Target elastic constant C11: a search among crystals that contain silicon

Which of 15 crystals that contain silicon has an elastic constant C11 of 343 GPa, within 10 GPa? The elastic constant C11 is calculated for one candidate at a time, with MACE-MPA-0 in MACE. The volume per atom of each candidate is known from earlier calculations. The table below lists them.

| candidate | structure | volume per atom (Å³) |
|---|---|---|
| Zr3Co3SiGe2 | P-6 | 15.427 |
| NiRu3Si8 | Pm-3m | 14.796 |
| Ni3PdSi8 | P4/mmm | 14.202 |
| BaPdSiGe2 | I4mm | 21.670 |
| MnW2Si | Heusler | 13.711 |
| Pd4SiGe | P-6m2 | 14.870 |
| CaSc2Si2O8 | P-3c1 | 14.947 |
| LiTbSi | half-Heusler | 20.452 |
| SiGeO4 | F-43m | 19.183 |
| Mg3Si2GeSb6 | P31m | 32.245 |
| SiPb3 | R3m | 35.790 |
| NbFeCoSi | F-43m | 12.148 |
| NiSi2 | fluorite | 13.468 |
| La2CdSiO6 | R-3 | 12.650 |
| Ta3Nb3Si2 | R32 | 16.510 |

The search relies on earlier results for crystals that contain silicon. In these, the elastic constant C11 is mostly lower where the volume per atom is larger.

Candidate 1 is Zr3Co3SiGe2. The calculated elastic constant C11 is 242 GPa. That is too low. Next comes a crystal with a smaller volume per atom: La2CdSiO6, at 12.650 Å³. It gives 220 GPa. Unexpected: La2CdSiO6 ends up further from the target. The volume per atom is not the whole story. The search continues. Because the last value is too low, NbFeCoSi is chosen next for its smaller volume per atom of 12.148 Å³, yielding 346 GPa. This crystal fits. The search is complete after three runs.